The question here is which of 10 crystals that contain potassium has an effective electron mass of 0.35 mₑ, within 0.04 mₑ. The effective electron mass was calculated with RPBE in SIESTA, for one candidate at a time. From earlier calculations, the band gap of each candidate is known. We list these values here.

| candidate | structure | band gap (eV) |
|---|---|---|
| KAsO2 | R-3m | 0.5 |
| K2CuBiBr6 | Fm-3m | 0.7 |
| KNaNbSbO6 | F-43m | 1.6 |
| KLaHf2O6 | Amm2 | 3.4 |
| KHf2BiO6 | Pmm2 | 2.9 |
| KZnF3 | cubic perovskite | 4.2 |
| KCdF3 | cubic perovskite | 3.3 |
| KTaO3 | R-3 | 4.5 |
| KCaF3 | cubic perovskite | 6.2 |
| KYHf2O6 | Amm2 | 4.0 |

Among crystals that contain potassium, a larger band gap mostly goes with a larger effective electron mass, according to earlier results. This guides which candidate to try next.

The search begins with KLaHf2O6. Its effective electron mass is 0.86 mₑ. The value lies above the target. A crystal with a smaller band gap is therefore next: KHf2BiO6, whose band gap is 2.9 eV. It gives 1.30 mₑ. For KHf2BiO6, the value moved away from the target instead of toward it. Clearly the band gap is not the only factor, but the search goes on. Since the result is too high, we moved to a smaller band gap and calculated K2CuBiBr6 (0.7 eV), obtaining 0.30 mₑ. Too low a value calls for a larger band gap. The next candidate is KNaNbSbO6, at 1.6 eV, and it gives 0.33 mₑ. The value for KNaNbSbO6, 0.33 mₑ, lies within the tolerance of the target, so the search stops here after four runs.